# Tuning the band gap of GaAs (zinc blende) through the biaxial strain in the (001) plane

At what biaxial strain in the (001) plane does the band gap of GaAs (zinc blende) come to 1.857 eV, within a tolerance of 0.020 eV? This is settled by calculations at the PBEsol0 level in PySCF. The crystal structures had previously been relaxed with PBEsol. Calculations are, however, available only at -3, -1.5, 0 and +1.5 %, so the answer must be drawn from these settings alone.

At 0 %, the calculation yields 1.735 eV. To learn how the value responds, a second calculation is carried out at -3 %, the first having come out too low. It yields 1.868 eV.

The result lies within the tolerance, so no further runs are needed. An interpolation between the calculated points puts the exact value of 1.857 eV at roughly -2.75 %.